# Finding the biaxial strain in the (001) plane that gives GaAuTe2 (P4/nmm) the wanted volume per atom

We're searching for the biaxial strain in the (001) plane that gives GaAuTe2 (P4/nmm) a volume per atom of 26.03 Å³, plus or minus 0.09 Å³, by running PBE in GPAW 26.7.0 at several settings. We can only run the calculation at a fixed set of settings, namely -1.5, 0, +1.5 and +3 %.

The first run, at 0 %, gives 24.86 Å³.

The value so far is too low. We know that stretching a crystal usually gives it more volume, so the next setting should lie on the side that corrects this. That points to +1.5 %, which gives 25.43 Å³.

If we draw a straight line through the last two runs, it reaches the target at about +3.1 %. The nearest setting we can use is +3 %, and that gives 26.03 Å³.

That is within the tolerance, so the search ends here, after three runs.